# Finding a crystal with a set bulk modulus among crystals that contain indium

This search runs through 10 crystals that contain indium one by one. It stops at a bulk modulus of 57.35 GPa, within 2.00 GPa. All calculations use PBEsol in SIESTA 5.4.2.

The formation energy of every candidate is known from earlier calculations. It is listed below.

```
candidate      structure  formation energy (eV/atom)
AlIn3Bi2P2           R3m                        0.01
ScInO3          P6_3/mmc                       -2.65
InPtSn      half-Heusler                       -0.46
In2BSb3            I-4m2                        0.28
GaInSe2           P4/mmm                       -0.44
In3As2P             P3m1                       -0.19
MgIn2Sn             Cmmm                       -0.07
InAgO               C2/c                       -0.32
In5As2N3           I-4m2                        0.00
In3AsP2            I-4m2                       -0.20
```

Earlier results cover crystals that contain indium. In these, the bulk modulus is mostly lower where the formation energy is higher. The search uses this as a guide.

The first candidate is In3AsP2. Its bulk modulus comes out at 62.08 GPa. The result exceeds the target. So the search moves to a higher formation energy, picking MgIn2Sn (-0.07 eV/atom). The result is 45.56 GPa. That is too low. The next candidate has a lower formation energy: In3As2P, at -0.19 eV/atom. It gives 58.65 GPa. This is the crystal that was looked for. The search took three runs.